Which of 16 crystals of space group P6/mmm has a transverse speed of sound of 1.81 km/s, within 0.08 km/s? To answer this, the transverse speed of sound was calculated one candidate at a time using PET-OMat-S in UPET. The mean nearest-neighbour distance of each candidate is already known from earlier calculations and is listed in the table below.

```
candidate  mean nearest-neighbour distance (Å)
ZrFe6Si6                                  2.41
SrTiGa4                                   2.69
HfFe6Si6                                  2.41
YB2                                       2.17
LaPd2Ge3                                  2.78
MgCu2                                     2.56
LaYAl4Rh6                                 2.62
LaCu3Sn2                                  2.78
Li2Ag                                     2.66
LaOs3Sn2                                  2.82
LaRh5                                     2.72
FeNiGe2                                   2.47
LaTiGa4                                   2.72
ZrCo3P2                                   2.36
In2Ni3Au                                  2.62
TiFe6Si6                                  2.40
```

Previous results for crystals of space group P6/mmm reveal a tendency for a larger mean nearest-neighbour distance to accompany a lower transverse speed of sound, and the candidates were chosen with this in mind.

1. Starting with In2Ni3Au, the transverse speed of sound comes out as 1.93 km/s.
2. This is too high, so the next candidate should have a larger mean nearest-neighbour distance: Li2Ag, with a mean nearest-neighbour distance of 2.66 Å, which gives 1.80 km/s.

As this falls within the allowed deviation from 1.81 km/s, this crystal is the one that was sought, and the search stopped here.